We search among 16 crystals that contain potassium for one with a band gap of 6.275 eV within 0.200 eV, computing one candidate at a time with optB88-vdW in VASP. The structures come from a prior relaxation with r2SCAN. For each candidate we already know the mean atomic mass, given below:

```json
[
  {"candidate": "K2WOF4", "structure": "Cmcm", "mean atomic mass (u)": 44.25},
  {"candidate": "K2AgAs", "structure": "Cmcm", "mean atomic mass (u)": 65.25},
  {"candidate": "K2GePbO4", "structure": "C2", "mean atomic mass (u)": 52.75},
  {"candidate": "K2GeF6", "structure": "Fm-3m", "mean atomic mass (u)": 29.42},
  {"candidate": "K3NaSe2O6", "structure": "P-3", "mean atomic mass (u)": 32.85},
  {"candidate": "K2AgP", "structure": "Cmcm", "mean atomic mass (u)": 54.26},
  {"candidate": "K2AgSbCl6", "structure": "Fm-3m", "mean atomic mass (u)": 52.05},
  {"candidate": "KLaSn2O6", "structure": "I-42m", "mean atomic mass (u)": 51.14},
  {"candidate": "KLaTi2O6", "structure": "I-42m", "mean atomic mass (u)": 36.97},
  {"candidate": "K2NaSbCl6", "structure": "Fm-3m", "mean atomic mass (u)": 43.56},
  {"candidate": "K3NaW2O6", "structure": "P-3", "mean atomic mass (u)": 50.33},
  {"candidate": "K2LiSbCl6", "structure": "Fm-3m", "mean atomic mass (u)": 41.96},
  {"candidate": "K4Ag2AsP", "structure": "C2/m", "mean atomic mass (u)": 59.75},
  {"candidate": "K2AuSbCl6", "structure": "Fm-3m", "mean atomic mass (u)": 60.96},
  {"candidate": "K2TeOF4", "structure": "Cmcm", "mean atomic mass (u)": 37.22},
  {"candidate": "K4Ag2AsP", "structure": "Amm2", "mean atomic mass (u)": 59.75}
]
```

Among crystals that contain potassium, a higher mean atomic mass has mostly gone together with a smaller band gap in earlier results, and the search makes use of this.

1. Candidate one is K2GePbO4, which yields 2.908 eV.
2. This is too low, so we take a crystal with a lower mean atomic mass next: K3NaSe2O6, whose mean atomic mass is 32.85 u. It gives 4.419 eV.
3. Since the result is too low, we go to a lower mean atomic mass: K2GeF6, at 29.42 u, gives 6.373 eV.

The value meets the target of 6.275 eV within the tolerance, so this crystal is the one we want.